Target: a minimum direct gap of 2.00 eV (within 0.10 eV) among 15 crystals of two elements. Candidates are calculated one at a time with PBE+rVV10L using VASP. The following values of mean nearest-neighbour distance come from earlier calculations on the candidates.

```
candidate    structure  mean nearest-neighbour distance (Å)
CrO3              Ama2                                 1.63
BN            P6_3/mmc                                 1.45
MoS2               R3m                                 2.41
BN         zinc blende                                 1.57
SiGe              Ama2                                 2.39
Mg3P2            Pn-3m                                 2.60
Sn3N4            I-43d                                 2.07
Ge3N4            I-43d                                 1.86
HfO2          fluorite                                 2.19
WTe2          P6_3/mmc                                 2.73
SiGe       zinc blende                                 2.42
ZrSe2        CdI2 type                                 2.70
InP           wurtzite                                 2.57
MoS2          P6_3/mmc                                 2.41
RuTe2             Pnnm                                 2.64
```

In earlier results for crystals of two elements, those whose mean nearest-neighbour distance is larger mostly have a smaller minimum direct gap. The selection follows this rule, restricted to crystals of two elements.

Sn3N4 comes first and gives 0.28 eV. This is too low, so a crystal with a smaller mean nearest-neighbour distance is next: CrO3, with 1.63 Å. It gives 2.05 eV. The value lies within the tolerance, so this crystal is the answer to the search.